Finding the biaxial strain in the (0001) plane at which CoTe (NiAs type) has a given volume per atom

Find the biaxial strain in the (0001) plane for which the volume per atom of CoTe (NiAs type) equals 17.41 Å³, within 0.03 Å³. The calculations use PBE and run in the unnamed plane-wave code. Only the following settings can be computed: -1.5, -0.75, 0, +0.75 and +1.5 %.

At 0 %, the first calculation gives 17.55 Å³. We have a value that is too high. It is known that stretching a crystal usually gives it more volume. This points to -1.5 % as the next setting. That run gives 17.24 Å³. By a linear estimate, the target is reached at about -0.68 %. We take -0.75 %, the nearest setting. The run gives 17.39 Å³. The run at -0.75 % gives 17.39 Å³, within the tolerance. The answer is -0.75 %, found after three runs.